## Finding the strain along [11-20] under uniaxial stress that gives ZrS2 (CdI2 type) a target mean nearest-neighbour distance

The search looks for the strain along [11-20] under uniaxial stress that brings the mean nearest-neighbour distance of ZrS2 (CdI2 type) to 2.5565 Å within 0.0007 Å, using r2SCAN+rVV10 calculations in VASP. Only the settings -2.4, -1.6, -0.8 and 0 % are available for runs.

The search starts at 0 % with a result of 2.5659 Å. The current value is too high. Since stretching a crystal usually moves its atoms apart, the next run uses -0.8 %, which gives 2.5610 Å. Drawing a straight line through the last two runs puts the target at about -1.53 %. The run at -1.6 %, nearest to it, gives 2.5564 Å. That is close enough to 2.5565 Å, and no further runs are made.

The following table gives every run in order of execution.

\begin{tabular}{lr}
\hline
strain (\%) & mean nearest-neighbour distance (Å) \\
\hline
0 & 2.5659 \\
-0.8 & 2.5610 \\
-1.6 & 2.5564 \\
\hline
\end{tabular}